Searching crystals of space group P3m1 for a target maximum zone-centre phonon frequency without LO shift

Which of 11 crystals of space group P3m1 has a maximum zone-centre phonon frequency without LO shift of 622.8 cm⁻¹, within 10.0 cm⁻¹? The maximum zone-centre phonon frequency without LO shift is calculated with PET-MAD-S 1.6 in UPET 0.3.1 for one candidate at a time.

The following table gives the known mean atomic mass of each candidate.

```
candidate   mean atomic mass (u)
AlGa2As3                   65.20
ScAlBiN3                   53.82
Zn2TeS                     72.60
HfMoSi                    100.84
Cd2PCl                     72.81
AlGaIn4Sb6                107.21
In3P2N                     70.07
Cd3PbSeS3                  89.95
Mo3Si5C8                   32.77
Nb3Al2WC2                  67.57
MgZn5Se3S3                 57.02
```

For crystals of space group P3m1, earlier results indicate that the maximum zone-centre phonon frequency without LO shift is mostly lower where the mean atomic mass is higher. The search uses this as a guide.

For Cd3PbSeS3, the first candidate, the result is 290.8 cm⁻¹.

Next, because the value is too low, comes ScAlBiN3, whose mean atomic mass of 53.82 u is lower. Its result is 627.5 cm⁻¹.

The crystal thus meets the target within the tolerance, and the search ended.